The work function of sheets that contain zirconium and a search for a target value

Using VASP 6.6.1 with LDA, the work function is calculated for one candidate at a time, to find which of 13 sheets that contain zirconium has a value of 4.979 eV, within 0.050 eV.

For each candidate, the mean nearest-neighbour distance has been calculated before, and the values are given in the table below.

| candidate | mean nearest-neighbour distance (Å) |
|---|---|
| ZrMoS4 | 2.424 |
| ZrSnSeS3 | 2.528 |
| ZrTeSe | 2.721 |
| ZrHfSe10 | 2.536 |
| ZrSnSe2S2 | 2.591 |
| Zr2VSe6 | 2.536 |
| ZrHf3Te4Se4 | 2.700 |
| ZrTe2 | 2.864 |
| ZrTiSn2Te8 | 2.792 |
| Zr2TiSe6 | 2.569 |
| ZrSnSe3S | 2.587 |
| ZrSnTe2SeS | 2.661 |
| Zr2PtSnTe8 | 2.765 |

Earlier results for sheets that contain zirconium show that those with a larger mean nearest-neighbour distance mostly have a lower value of the work function. This was used to guide the choice of candidates.

The first candidate is ZrTeSe, and its work function comes out as 5.131 eV. The result lies above the target, so Zr2PtSnTe8 is tried next, as its mean nearest-neighbour distance is larger (2.765 Å). It gives 5.010 eV. This result is close enough to the target of 4.979 eV, so the search ends with this crystal after two runs.